Search among crystals that contain tungsten by effective hole mass

Which of 17 crystals that contain tungsten has an effective hole mass of 1.68 mₑ, within 0.05 mₑ? The effective hole mass is calculated for one candidate at a time with r2SCAN+rVV10 in VASP. Before these calculations, all structures had been relaxed with rev-vdW-DF2.

Known values of band gap, from earlier calculations, are collected in the table below for all candidates.

```
candidate	structure	band gap (eV)
WMoO6	Pmc2_1	1.634
Cr3WO12	Pm	1.248
WMo3O8	P-6m2	0.581
WMo3S8	Imm2	0.987
WMoSeS3	Pm	1.028
WMoO6	P2_1/m	1.424
WMoS4	Pmma	0.967
WMoO4	P-6m2	0.542
W3MoSe7S	P3m1	0.968
W3MoSe8	P-6m2	1.005
W2SeS3	Cm	1.079
WMoTe2Se2	P-6m2	0.442
W2Mo2TeSe7	P3m1	0.724
WMo3S8	Pmm2	0.964
WMoTe4	Cc	0.922
WMo2O6	P3m1	0.529
W4Te5Se3	P3m1	0.735
```

In earlier results for crystals that contain tungsten, those with a larger band gap were mostly the ones with a larger effective hole mass. This is used to pick the next candidate.

For WMoTe4, the first candidate, the result is 1.33 mₑ. The next candidate, W2SeS3, has a larger band gap (1.079 eV), as the last result was too low. It gives 0.70 mₑ. Contrary to the rule of thumb, the result for W2SeS3 is further from the target. The band gap alone does not settle the matter, and the search proceeds. Since the result is too low, the next candidate has a larger band gap. WMoO6 (Pmc2_1), with 1.634 eV, gives 1.71 mₑ. With this crystal found, the search is complete after three runs.